**Reaching a chosen basal-plane product of resistivity and mean free path in CaCuO2 (P4/mmm) by adjusting pressure**

Our aim is to tune the pressure until the basal-plane product of resistivity and mean free path of CaCuO2 (P4/mmm) equals 11.942 ×10⁻¹⁶ Ω m² within 0.060 ×10⁻¹⁶ Ω m², with every step computed using PBEsol in VASP. In answering it, we can draw only on calculations at 0, 5, 10 and 20 GPa, the settings at which runs are possible.

Starting at 0 GPa, we obtain 12.304 ×10⁻¹⁶ Ω m². An extreme setting was used for the first run, and the value it produced is too high. This leaves settings on one side only, and the natural next step is 5 GPa. That run gives 11.962 ×10⁻¹⁶ Ω m². The result is close enough to the target value of 11.942 ×10⁻¹⁶ Ω m² to fall within the tolerance, and the search is complete after two runs.